To find which of 11 films with (100) faces reaches an ionisation energy of 5.567 eV within 0.100 eV, the candidates are calculated in turn with LDA in VASP. The calculations start from structures that were relaxed earlier with PBEsol. Previous calculations have determined the band gap of each candidate. These values are collected in the table below.

```
candidate	crystal structure	film	band gap (eV)
Si3GeC2(100)	Imm2	9.6 Å	0.56
LaTeF(100)	P4/nmm	10.6 Å	1.15
TiO2(100)	P4_2/mnm	11.5 Å	2.02
Al2In3As5(100)	Imm2	4.2 Å	1.56
NbAlO4(100)	P2_1	14.6 Å	2.46
SiGeO4(100)	P-42_1m	6.5 Å	2.92
La2AlGaO6(100)	I4/m	10.8 Å	3.24
AlGaO3(100)	C2/m	11.7 Å	3.08
SnO2(100)	rutile	4.8 Å	1.79
SiGeN2O(100)	P2_1	19.2 Å	2.91
Na2CdSnTe4(100)	I-42m	12.3 Å	0.74
```

Earlier results for films with (100) faces show that those with a larger band gap mostly have a higher ionisation energy. The next candidate is chosen with this in mind.

The search begins with La2AlGaO6(100), which gives 6.512 eV.

The result is above the target. The search therefore moves to a crystal with a smaller band gap, NbAlO4(100) (2.46 eV), which gives 7.796 eV.

With NbAlO4(100), the result moved away from the target instead of toward it. The band gap is a useful guide but not a complete one, and the search continues. Because the value is too high, the search turns to Na2CdSnTe4(100), which has a smaller band gap (0.74 eV). The calculation gives 5.683 eV.

The last two results, joined by a straight line, meet the target at a band gap of about 0.65 eV. Of the remaining crystals, Si3GeC2(100) (0.56 eV) is closest. It gives 5.504 eV.

With this result inside the tolerance, the crystal is identified, and the workflow stops after four runs.